To find the shear strain between [100] and [010] at which the band gap of LuAlO3 (Imma) comes to 5.12 eV, give or take 0.01 eV, I did a series of SCAN runs in GPAW. The crystal structures were relaxed with r2SCAN before these calculations. Runs are possible at 0, +1.5, +3 and +4.5 % and at no other settings.

At 0 % the result is 5.07 eV. The next run uses +3 % and gives 5.12 eV. I chose it because the first run, made at the extreme setting, gave a result that was too low, so only settings on one side were left. This meets the target of 5.12 eV within the tolerance, and I stopped after two runs.